# Selection of a crystal with a target maximum zone-centre phonon frequency without LO shift from crystals that contain germanium

The target is a maximum zone-centre phonon frequency without LO shift of 482.39 cm⁻¹, within 10.00 cm⁻¹, among 10 crystals that contain germanium. The maximum zone-centre phonon frequency without LO shift is obtained for one candidate at a time from PBEsol calculations in GPAW.

The following table gives the mean atomic mass of every candidate, which is known in advance.

| candidate | mean atomic mass (u) |
|---|---|
| Tl2CdGeTe4 (I-42m) | 138.03 |
| CsNaGeBr6 (F-43m) | 78.66 |
| TiSi3Ge4 (P-43m) | 52.83 |
| Si2Ge (Imm2) | 42.93 |
| HfSi5Ge6 (C2) | 62.89 |
| NbRuGe (P-6m2) | 88.87 |
| Ca4GeBr4 (P-43m) | 61.40 |
| ScTaGe4 (F222) | 86.07 |
| TiPtGe (half-Heusler) | 105.19 |
| GeO2 (Pbcn) | 34.88 |

For crystals that contain germanium, earlier results indicate that the maximum zone-centre phonon frequency without LO shift is mostly lower where the mean atomic mass is higher. The choice of the next candidate follows this. The search begins with Ca4GeBr4, which gives 211.41 cm⁻¹. Since the value is too low, a candidate with a lower mean atomic mass follows, namely GeO2 with 34.88 u. The calculation gives 801.08 cm⁻¹. A straight line through the last two results puts the target at a mean atomic mass of about 49.21 u. Of those left, TiSi3Ge4 comes nearest (52.83 u), and it gives 366.47 cm⁻¹. A straight line through the last two results puts the target at a mean atomic mass of about 48.04 u. Si2Ge comes nearest among those left, at 42.93 u. It gives 481.14 cm⁻¹. Si2Ge meets the target with 481.14 cm⁻¹, after four runs.